**Search across crystals of space group P3m1 that contain carbon for a given minimum optical phonon frequency**

This workflow searches 13 crystals of space group P3m1 that contain carbon for a minimum optical phonon frequency of 78.85 cm⁻¹, accepting results within 4.00 cm⁻¹. Each candidate is calculated in turn with PET-MAD-S 1.6 in UPET.

The bulk modulus of each candidate is known from earlier calculations and is listed below.

| candidate | bulk modulus (GPa) |
|---|---|
| AlWC2 | 159 |
| ZrSi2C3 | 174 |
| VW3CN3 | 314 |
| Ge5PbC6 | 163 |
| TaWC | 292 |
| WMoC | 289 |
| ZrTa2SiC4 | 190 |
| Sn5PbC6 | 120 |
| Nb2W2CN3 | 271 |
| Si5Ge2SnC4 | 136 |
| TaV2Si3C6 | 210 |
| Si5PbC6 | 186 |
| GePb2C | 55 |

In earlier results for crystals of space group P3m1 that contain carbon, crystals whose bulk modulus is higher mostly have a minimum optical phonon frequency that is higher as well. This trend steers the search. First, TaWC is calculated, giving 104.18 cm⁻¹. Since the value is too high, WMoC is tried next because of its lower bulk modulus of 289 GPa. Its result is 142.71 cm⁻¹. Unexpectedly, WMoC moves the result away from the target, indicating that more than the bulk modulus is at work. Further candidates are therefore calculated. Since the value is too high, ZrTa2SiC4 is tried next because of its lower bulk modulus of 190 GPa. Its result is 74.16 cm⁻¹. The result lies below the target. We therefore move to a higher bulk modulus and try TaV2Si3C6 (210 GPa), which gives 76.87 cm⁻¹. As this falls within the tolerance, the search ends with this crystal after four runs.